Finding the thickness of a film with (001) faces at which TiO2 (I4_1/amd) reaches a wanted band gap

Using VASP with PBE, we search for the thickness of a film with (001) faces at which the band gap of TiO2 (I4_1/amd) equals 1.42 eV, allowing 0.01 eV. Runs can be performed at 4.9, 9.7, 14.6 and 19.4 Å, but not at any intermediate setting.

Our first run is at 19.4 Å and gives 1.40 eV. Our first choice was an extreme setting, and its result was too low. All remaining candidates therefore lie on one side, and 14.6 Å comes next, with a result of 1.42 eV. This lies within the tolerance, which completes the search.